## Screening crystals of space group Pm for a target density

12 crystals of space group Pm are candidates. Goal: density 4.790 g/cm³ within 0.400 g/cm³. The density of each is computed in turn with PBE in VASP.

The table lists the mean atomic mass of each candidate, known beforehand.

```
candidate	mean atomic mass (u)
Al3GaO6	24.7
Ba2Ca2Li3MgZn4	55.1
Ir4Si3Ge	115.7
Pd2Ir2Si3Ge	94.3
Si5Sn3C4	45.4
Ge3Sn2Pb3	134.6
AlGaIn2As2N2	63.0
Al2In2Sb2AsP	79.1
RbLaAl2As2	71.4
ZrNbRu2Si2	73.7
NiPt5SiGe2	134.2
Ni7PdSi8	46.4
```

Guide for the choice: in earlier results on crystals of space group Pm, those with a higher mean atomic mass mostly had a higher density.

The first candidate is Ni7PdSi8, with a density of 6.115 g/cm³.

Too high. Next is Al3GaO6, with the lower mean atomic mass of 24.7 u, giving 4.221 g/cm³.

The value is too low. Si5Sn3C4, with a higher mean atomic mass of 45.4 u, comes next and gives 4.595 g/cm³.

With a target of 4.790 g/cm³, this crystal meets the criterion, and no further crystals are needed.